# The electron affinity across films that contain tellurium and the search for a desired value

There are 12 films that contain tellurium to choose from, and the aim is an electron affinity of 3.371 eV, within 0.030 eV. Each candidate's electron affinity is computed separately at the PBE level in GPAW 26.7.0. The calculations start from structures that had been relaxed with PBEsol. The table below lists the band gap of each candidate, taken from calculations carried out previously.

```json
[
  {"candidate": "GaInTeS(100)", "crystal structure": "Pmn2_1", "film": "8.2 Å", "band gap (eV)": 0.500},
  {"candidate": "AlCuTe2(110)", "crystal structure": "I-42d", "film": "4.2 Å", "band gap (eV)": 1.819},
  {"candidate": "Te8Se(100)", "crystal structure": "C2", "film": "14.8 Å", "band gap (eV)": 0.528},
  {"candidate": "Sn2PbTe2Se(11-20)", "crystal structure": "P3m1", "film": "8.8 Å", "band gap (eV)": 0.698},
  {"candidate": "ZnCdTeSe(11-20)", "crystal structure": "P3m1", "film": "6.4 Å", "band gap (eV)": 1.955},
  {"candidate": "GeTe(11-20)", "crystal structure": "R3m", "film": "4.2 Å", "band gap (eV)": 0.527},
  {"candidate": "SnPbTeSe(11-20)", "crystal structure": "R3m", "film": "6.6 Å", "band gap (eV)": 0.363},
  {"candidate": "NaInTe2(101)", "crystal structure": "I4/mcm", "film": "10.8 Å", "band gap (eV)": 0.935},
  {"candidate": "Mg2Zn2Te3S(010)", "crystal structure": "Cm", "film": "10.6 Å", "band gap (eV)": 2.108},
  {"candidate": "HgZnTe2(11-20)", "crystal structure": "R3m", "film": "6.7 Å", "band gap (eV)": 1.186},
  {"candidate": "Zn2TeSe(11-20)", "crystal structure": "P3m1", "film": "4.1 Å", "band gap (eV)": 2.738},
  {"candidate": "PbTe(110)", "crystal structure": "rock salt", "film": "4.6 Å", "band gap (eV)": 1.153}
]
```

Earlier results for films that contain tellurium show that those with a larger band gap mostly have a smaller electron affinity, and this guides the choice of candidate.

The calculation for ZnCdTeSe(11-20), the first candidate, yields 3.626 eV. Being too high, the result points towards a larger band gap. The choice falls on Mg2Zn2Te3S(010) (2.108 eV), which gives 3.388 eV. The result agrees with the target of 3.371 eV to within the tolerance, so this crystal is the one required.